At which thickness of a film with (11-20) faces does the band gap of MgTe (wurtzite) reach 2.519 eV, within 0.008 eV? Calculations with PBEsol in GPAW answer this. Runs are possible only at 6.8, 11.4, 16 and 20.5 Å.

The search begins with a run at 16 Å, which gives 2.563 eV.
This is too high. One run does not show which way to go. A second run at 20.5 Å gives 2.523 eV.
This result meets the target. The search stops after two runs.